Which biaxial strain in the (001) plane gives SiSn (Imm2) the density we want?

The task is to find the biaxial strain in the (001) plane at which SiSn (Imm2) has a density of 4.27 g/cm³, within 0.01 g/cm³. I use PBE in VASP 6.6.1 for the calculations. Runs are available at -1.2, 0, +1.2 and +2.4 % and at no other setting.

Starting at 0 %, I obtain 4.39 g/cm³. With the value too high, I look at what we know: stretching a crystal usually lowers its density. This points me to +1.2 %, and that run gives 4.32 g/cm³. The linear estimate from the last two runs is about +2.1 %. I use +2.4 %, the nearest available setting, which gives 4.27 g/cm³. That is within the tolerance, which ends the search.